Setting the mean nearest-neighbour distance of KZnF3 (cubic perovskite) by strain along [001] under uniaxial stress

We want the strain along [001] under uniaxial stress at which KZnF3 (cubic perovskite) has a mean nearest-neighbour distance of 2.1812 Å, give or take 0.0009 Å. I used r2SCAN in VASP to find it. I can only run it at -2.25, -1.5, -0.75 and 0 %.

I started at 0 %. That gives 2.1927 Å. The current value is too high. The relevant fact here is that stretching a crystal usually moves its atoms apart. Following it, the next setting is -1.5 %. That run gives 2.1810 Å. That is close enough to the target of 2.1812 Å, and I stopped there. By interpolation between the runs, 2.1812 Å falls at about -1.474 %.